**Finding the share of Si replaced by Bi that gives Si (Pm-3m) a target lattice parameter a**

The aim was a lattice parameter a of 3.2152 Å for Si (Pm-3m), to within 0.0200 Å, by adjusting the share of Si replaced by Bi. The calculations used PET-OMat-S in UPET. Calculations can only be run at the following settings: 0, 25, 62.5, 87.5 and 100 %.

At 0 %, the calculation gives 2.5269 Å. With the first run at the end of the available range giving a value that is too low, all remaining settings lie on one side of it. Of these, 62.5 % is tried next and gives 3.0445 Å. A straight line through the last two runs reaches the target at about 83 %. The nearest available setting is 87.5 %, which gave 3.2180 Å. This lies within the tolerance, so the search ends here.